The aim was to find the biaxial strain in the (0001) plane that brings the phonon-limited resistivity at 300 K of Ga3Pt2 (P-3m1) to 17.1 μΩ cm, within 0.1 μΩ cm. The calculations used PBEsol in the unnamed code. Runs can be performed at -0.75, 0, +0.75 and +1.5 %, and at no other setting.

We started at -0.75 % and obtained 15.3 μΩ cm. At the end of the range, the first run fell short of the target. This leaves only settings on one side as candidates. We therefore turn to 0 %. It gives 15.5 μΩ cm. The last step went the right way but not far enough, so the next run was at +1.5 %, further on. It gave 17.1 μΩ cm. The run at +1.5 % gave 17.1 μΩ cm, which meets the target of 17.1 μΩ cm. The search took three runs.